For WMoSe4 (P-6m2), find the biaxial strain in the (0001) plane that gives a band gap of 1.19 eV, within 0.01 eV. Method GLLB-SC, program GPAW. Before these runs, each structure was relaxed with rev-vdW-DF2. The settings are limited to -0.8, 0, +0.8 and +1.6 %.

The first setting, 0 %, gives 1.40 eV. The result is too high. To find the direction, a run at -0.8 % follows: 1.42 eV.

Wrong direction. Next +0.8 %, on the other side: 1.37 eV. Right direction, not far enough. Next +1.6 %: 1.19 eV. The target of 1.19 eV is met within tolerance, so the search stops here.